The question addressed here is what share of Be replaced by Mg gives BeO (wurtzite) a lattice parameter a of 3.301 Å, allowing a deviation of 0.030 Å. It is answered by calculations with MACE-MPA-0 in MACE. Only the following settings can be computed: 0, 25, 50, 75 and 100 %.

A first calculation at 0 % gives a value of 2.714 Å.

The value from the first run, taken at an end of the range, was too low. Since the search cannot go further in that direction, it proceeds to 25 %, where the value is 2.875 Å.

The last two runs, joined by a straight line, point to approximately 91 %. At 100 %, the closest available setting, the value is 3.287 Å.

The result is within the tolerance, so no further runs are needed. The search required three runs in total.